Which share of Si replaced by Ge brings Si3C2 (Cm) to the wanted formation energy

To find the share of Si replaced by Ge at which the formation energy of Si3C2 (Cm) comes to 0.746 eV/atom (within 0.001 eV/atom), I did a series of PET-OMAD-S calculations with UPET 0.3.1. For the setting itself, the options are limited to 0, 16.7, 66.7, 83.3 and 100 %.

First I tried 83.3 % and got 0.744 eV/atom.

The value was below the target, so I added a run at 100 % to see the direction. That gave 0.746 eV/atom.

Since that falls inside the tolerance, no further runs were needed. In total it took two runs.